To find, among 9 crystals of space group P4/mmm, the one with a transverse speed of sound of 3.343 km/s, within 0.090 km/s, I calculated the candidates one by one using MACE-MPA-0 in MACE.

The following table gives the volume per atom of all the candidates, as found in earlier calculations.

| candidate | volume per atom (Å³) |
|---|---|
| ReWO6 | 14.0 |
| YMgNO | 12.7 |
| MnCd2Cu | 17.2 |
| MnCd3O4 | 13.2 |
| Mg2ZrHfO6 | 13.8 |
| Nb2MnFe | 14.4 |
| TiVFe2 | 12.4 |
| PtRhW6 | 15.6 |
| HgCdTe2 | 29.4 |

Earlier results for crystals of space group P4/mmm show that those with a larger volume per atom mostly have a lower transverse speed of sound, and I used this to guide the choice. For MnCd2Cu, the first one I calculated, the result was 1.946 km/s. That is too low, so next I took a crystal with a smaller volume per atom: TiVFe2, whose volume per atom is 12.4 Å³. It gave 3.396 km/s. That makes this crystal the one being looked for, and the search stops here.